Which of 15 crystals of four elements has a band gap of 2.4 eV, within 0.2 eV? We answer this by calculating the band gap with WC in GPAW 26.7.0, one candidate after the other. Before these calculations, the structures had been relaxed with PBEsol. Each candidate's mean atomic mass is known in advance. The values are:

| candidate | mean atomic mass (u) |
|---|---|
| InBSbP (Pmm2) | 70 |
| Si2GeSnO8 (P1) | 31 |
| Mg4TiSiO8 (F-43m) | 22 |
| CaZr2PbO6 (P4/mmm) | 53 |
| Cd4Te2SeS (Cm) | 102 |
| MnFeNi5Pd (P4/mmm) | 64 |
| SrTi2PbO6 (Pmm2) | 49 |
| V4AlGaB4 (Cmmm) | 34 |
| Ba2NbBiO6 (P4/mmm) | 67 |
| ZrHfGe2O8 (I-4) | 45 |
| In2FeRuO6 (R3) | 48 |
| TiRePb2O6 (Fm-3m) | 74 |
| Ba2CeMoS6 (P4/mmm) | 70 |
| KLiBi2O6 (R3) | 56 |
| Ca2ZrTiO6 (P4/mmm) | 32 |

The search is guided by a trend seen in earlier results for crystals of four elements. Those with a higher mean atomic mass mostly have a smaller band gap. For the first candidate, Ba2NbBiO6, the calculation gives 0.0 eV. Too low, so we choose a lower mean atomic mass. The next candidate is V4AlGaB4 (34 u), which gives 0.0 eV. That is too low, so the next candidate has a lower mean atomic mass: Mg4TiSiO8, with 22 u. It gives 4.6 eV. The linear estimate from the last two results is a mean atomic mass of about 28 u. We take Si2GeSnO8, the nearest candidate left with 31 u, and obtain 3.2 eV. A linear estimate based on the last two results points to a mean atomic mass of about 36 u. The nearest candidate still available is Ca2ZrTiO6, with 32 u. It gives 2.4 eV. Its result is within the tolerance, so the search stops here with this crystal as the answer.